TiN (rock salt): adjusting pressure to reach a set Drude plasma energy

The question was at which pressure the Drude plasma energy of TiN (rock salt) reaches 7.96 eV, within 0.01 eV. We answered it with PBEsol calculations in Quantum ESPRESSO. Runs were only possible at 0, 3, 6 and 12 GPa.

A first run was made at 0 GPa and gave 7.92 eV. After the first run at the end of the range gave too low a value, the only settings left were on one side of it. We ran 6 GPa next. The result was 8.05 eV. A straight line through the last two runs reached the target at about 1.8 GPa. The nearest available setting was 3 GPa, which gave 7.98 eV. The search ended without a match. The target of 7.96 eV lay between the results for 0 GPa and 3 GPa, which are adjacent settings, yet both missed the tolerance. 3 GPa came closest at 7.98 eV. Linear interpolation put the target at about 2.0 GPa.